Among 14 crystals that contain magnesium, we seek one whose elastic constant C13 is 18.21 GPa within 2.00 GPa, calculating candidates one by one with PBEsol in VASP 6.6.1. From earlier work, the formation energy is available for each of the candidates, and is collected in the following table.

| candidate | structure | formation energy (eV/atom) |
|---|---|---|
| Mg3ScB8 | P6/mmm | −0.338 |
| MgCd3Se2S2 | P3m1 | −0.774 |
| MgGeO2 | R-3m | −1.699 |
| MgZnCd2Se4 | R3m | −0.733 |
| MgCd2Se3 | P3m1 | −0.776 |
| MgZn2TeS2 | P3m1 | −0.821 |
| K2BaMgP2O8 | P-3m1 | −2.681 |
| MgZrN2 | R-3m | −1.535 |
| MgInBi | P4/nmm | −0.119 |
| MgHgS2 | P6_3mc | −0.785 |
| MgPbO3 | R3c | −1.713 |
| LaMgNO | P4/mmm | −1.826 |
| Mg4ZnCdO6 | P-3m1 | −2.267 |
| Mg3Hg2S5 | I-4m2 | −0.912 |

Among crystals that contain magnesium, a higher formation energy has generally gone together with a lower elastic constant C13 in earlier results. The search makes use of this.

Starting with MgCd2Se3, one obtains an elastic constant C13 of 35.70 GPa.

The value lies above the target, and Mg3ScB8, whose formation energy of −0.338 eV/atom is higher, is tried next. The result is 41.15 GPa.

That Mg3ScB8 moves the result away from the target indicates that the formation energy is only a partial guide. The search is continued. To lower the result, a candidate with a higher formation energy is needed, and MgInBi (−0.119 eV/atom) is calculated next, giving 17.84 GPa.

After three runs, MgInBi is found to meet the target of 18.21 GPa, with 17.84 GPa.